We search among 11 point defects in crystals that contain phosphorus for one with a substitution energy of 1.763 eV. A difference of 0.090 eV is allowed. Each candidate is calculated in turn with r2SCAN+SOC in the unnamed plane-wave code.

For each candidate, earlier calculations provide the change in volume per atom. The following table collects them.

```
candidate   crystal structure                      defect  change in volume (%)
Sc7P3                  P6_3mc   W-doped, cell of 40 atoms                -1.672
Al4PN3                   P3m1   S-doped, cell of 32 atoms                -0.134
Ti2SbP               P6_3/mmc  Sn-doped, cell of 32 atoms                 0.061
YP5                    P2_1/m  Sr-doped, cell of 36 atoms                 1.405
TaP                    I4_1md  Hf-doped, cell of 36 atoms                 0.676
CdP2                   Pna2_1  Pb-doped, cell of 24 atoms                 3.730
CdSnP2                  I-42d  Ga-doped, cell of 32 atoms                -0.703
Zn2Si2As3P                 C2  Ge-doped, cell of 32 atoms                 0.951
Pd5SnP                 P4/mmm  Sb-doped, cell of 28 atoms                 0.292
LiNi2P2                I4/mmm  Cd-doped, cell of 25 atoms                 1.948
CuAg2PSe4                 I-4  Ge-doped, cell of 40 atoms                 0.572
```

Earlier results for point defects in crystals that contain phosphorus show a pattern. Those with a larger change in volume per atom mostly have a higher substitution energy. We use this to choose the next candidate. The search begins with Sb-doped Pd5SnP, which gives 0.606 eV. This is too low. So we pick a crystal with a larger change in volume per atom: Sr-doped YP5, with 1.405 %. It gives 1.331 eV. A linear estimate through the two most recent results gives a change in volume per atom of about 2.068 %. Of the candidates still available, Cd-doped LiNi2P2 lies nearest at 1.948 %, and its result is 1.825 eV. It is within the tolerance, so the search ends with this crystal.